### Au2S (Pn-3m): pressure needed for a chosen maximum zone-centre phonon frequency without LO shift

For Au2S (Pn-3m), the pressure is varied until the maximum zone-centre phonon frequency without LO shift is 430 cm⁻¹ within 2 cm⁻¹. Each run is a PBEsol calculation in GPAW 26.7.0. Possible settings: 0, 1.5, 3 and 6 GPa only.

Run one is at 0 GPa and gives 408 cm⁻¹.

Result too low at the extreme setting used first. Only one side is left to try, starting with 3 GPa: 430 cm⁻¹. Target reached within the tolerance after two runs, so no further runs are needed.